## Determination of the biaxial strain in the (001) plane that gives IrRu (P4/mmm) a prescribed minimum optical phonon frequency

The question considered here is at which biaxial strain in the (001) plane the minimum optical phonon frequency of IrRu (P4/mmm) reaches 150.14 cm⁻¹, to within 0.80 cm⁻¹. It is answered by calculations with PBEsol in VASP 6.6.1. Only the settings 0, +0.75, +1.5 and +2.25 % are accessible to calculation.

The initial run is made at 0 %. It gives 158.33 cm⁻¹. The first run used a setting at one end of the available range, and its result was too high. Only settings on one side therefore remain, and the next run uses +0.75 %, which gives 155.98 cm⁻¹. According to a straight line through the last two points, the target lies at about +2.61 %. Of the available settings, +2.25 % is nearest. It yields 148.59 cm⁻¹. With the target between the values found at +0.75 % and +2.25 %, the search continues at +1.5 %, which gives 152.70 cm⁻¹. No available setting meets the tolerance. The results for +1.5 % and +2.25 %, which are neighbours, enclose the target of 150.14 cm⁻¹, and linear interpolation between them places it at about +1.97 %. The nearest result is that of +2.25 %, namely 148.59 cm⁻¹.